# Which of the films with (001) faces has the wanted maximum atomic spin moment

Which of these 11 films with (001) faces reaches a maximum atomic spin moment of 2.71 μB, to within 0.10 μB? Candidates were calculated one by one, r2SCAN in the unnamed code. For reference, here is the mean nearest-neighbour distance of every candidate, taken from earlier calculations:

| candidate | crystal structure | film | mean nearest-neighbour distance (Å) |
|---|---|---|---|
| Sr2VO4(001) | I4/mmm | 18.8 Å | 2.1068 |
| ZrTiAg(001) | – | 12 Å, Ti at the surface | 2.8980 |
| Y4CrNi3(001) | – | 11 Å, Cr at the surface | 2.6916 |
| Fe(001) | fcc | 3.4 Å | 2.4121 |
| ZrTiCu(001) | – | 11 Å, Ti at the surface | 2.7003 |
| AlIn2Fe4(001) | – | 10 Å, In at the surface | 2.5362 |
| Zn2CuAs2O8(001) | P-1 | 6.3 Å | 1.7431 |
| Nb2Cu3O8(001) | P-1 | 11.5 Å | 1.8810 |
| Al3Fe4(001) | – | 10 Å, Al at the surface | 2.4675 |
| FeCo4Ni4(001) | I4/mmm | 5.2 Å | 2.4402 |
| Ni(001) | fcc | 10.6 Å | 2.4266 |

Previous results for films with (001) faces say that a larger mean nearest-neighbour distance mostly means a larger maximum atomic spin moment, at least within this group. The search relies on that. The first run, for Al3Fe4(001), gives 2.55 μB. Too low, so next a crystal with a larger mean nearest-neighbour distance: Y4CrNi3(001) (2.6916 Å), which gives 3.79 μB. Linear estimate from the last two points: mean nearest-neighbour distance about 2.4964 Å. Nearest candidate left: AlIn2Fe4(001) at 2.5362 Å. Result: 2.71 μB. That is close enough to 2.71 μB to be within the tolerance, so this crystal is the one sought.